The aim is to find, among 11 films with (001) faces, a crystal with an electron affinity of 1.93 eV, accepted within 0.10 eV. Each candidate is calculated separately with WC, using Quantum ESPRESSO. Before these calculations, the structures had been relaxed with a different method, PBEsol. Before the search begins, the band gap of each candidate is taken from earlier calculations and listed in the table that follows.

| candidate | crystal structure | film | band gap (eV) |
|---|---|---|---|
| YNbO4(001) | P2/c | 10.5 Å | 3.5 |
| RbF(001) | rock salt | 14.0 Å | 5.0 |
| TiO2(001) | I4_1/amd | 12.0 Å | 1.4 |
| GeO2(001) | – | 7 Å, Ge at the surface | 0.6 |
| Ba2PbO4(001) | I4/mmm | 19.9 Å | 1.3 |
| HfO2(001) | rutile | 11.2 Å | 3.5 |
| MgWO4(001) | P2/c | 9.9 Å | 3.2 |
| SiGe2Br(001) | – | 10 Å, H-capped, Br at the surface | 0.6 |
| Si(001) | diamond | 9.5 Å, H-capped | 1.2 |
| SiGe2H(001) | – | 10 Å, H-capped, H at the surface | 0.8 |
| ZrTiO4(001) | P2/c | 10.2 Å | 2.3 |

Among films with (001) faces, a larger band gap has mostly gone with a smaller electron affinity in earlier results. This trend guides the choice of candidates.

The first crystal to be calculated is Ba2PbO4(001), and the result is 2.69 eV. Since the value is too high, a candidate with a larger band gap is chosen next. This is ZrTiO4(001), whose band gap is 2.3 eV, and its result is 3.80 eV. The calculation for ZrTiO4(001) did not follow the rule of thumb and moved away from the target. This means the band gap does not account for everything, and further candidates are tried. Because the value is too high, the search turns to HfO2(001), which has a larger band gap (3.5 eV). The calculation gives 1.93 eV. This crystal is the one that was looked for, so the search ends here.